### Locating the pressure at which Ta2HgMo (Heusler) attains a target lattice parameter a

At what pressure does Ta2HgMo (Heusler) attain a lattice parameter a of 6.4307 Å, to within 0.0070 Å? Calculations with LDA in the unnamed plane-wave code are used to answer this. Calculations are available only at the following settings: 0, 4, 8 and 12 GPa.

A first calculation is made at 0 GPa and returns 6.4854 Å. So far the value is too high. It is known that pressure usually shortens the lattice parameters. The search therefore moves to 8 GPa, and the result is 6.4135 Å. The target is bracketed by the runs at 0 GPa and 8 GPa. A run at 4 GPa, between these settings, returns 6.4481 Å. The adjacent settings 4 GPa and 8 GPa enclose the target of 6.4307 Å between their results, and no further setting lies between them. Neither result is within the tolerance. The closest result is that of 8 GPa, 6.4135 Å, and a straight line between the two reaches the target near 6.0 GPa.